Using PBE in VASP, we searched for the biaxial strain in the (110) plane giving a mean nearest-neighbour distance of 1.7149 Å for LiCdPO4 (I-4), to within 0.0004 Å. Only the settings -1.6, -0.8, 0, +0.8 and +1.6 % were accessible to the calculations.

The first run, at 0 %, gave 1.7177 Å. Because stretching a crystal usually moves its atoms apart, and the value so far was too high, we moved to -1.6 %. It gave 1.7120 Å. A straight line through the last two runs reached the target at about -0.79 %. The nearest available setting was -0.8 %, which gave 1.7148 Å. The value was within the tolerance, which ended the search.

All runs are collected in the following table in the order they were carried out.

| strain (%) | mean nearest-neighbour distance (Å) |
|---|---|
| 0 | 1.7177 |
| -1.6 | 1.7120 |
| -0.8 | 1.7148 |